## Searching crystals of space group C2/m for a given effective hole mass

Which of these 9 crystals of space group C2/m has an effective hole mass of 0.4 mₑ, within 0.1 mₑ? Each candidate is calculated in turn, with PBE in CP2K 2026.2.

Each candidate has a known minimum direct gap from earlier work. The values are these:

```
candidate,minimum direct gap (eV)
LiTl2Bi3Se6,0.74
YScAlN3,1.26
CdPb5Te6,0.94
Pb6SeS5,0.41
TiSiSn2O8,1.74
GaBiO3,1.74
RbKLa2Se4,2.25
Al4GeO8,3.63
BaCa3O4,3.14
```

Earlier data on crystals of space group C2/m help here. Those with a larger minimum direct gap tend to have a larger effective hole mass. So the minimum direct gap points to the next candidate. For Al4GeO8, the first candidate, the calculation gives 4.2 mₑ. The result is above the target. So the next pick is Pb6SeS5, with a smaller minimum direct gap of 0.41 eV. It gives 0.1 mₑ. By a linear estimate the target lies at a minimum direct gap near 0.65 eV. Among those left, LiTl2Bi3Se6 is closest (0.74 eV). Its result: 0.3 mₑ. That is close enough to 0.4 mₑ. This crystal is the answer.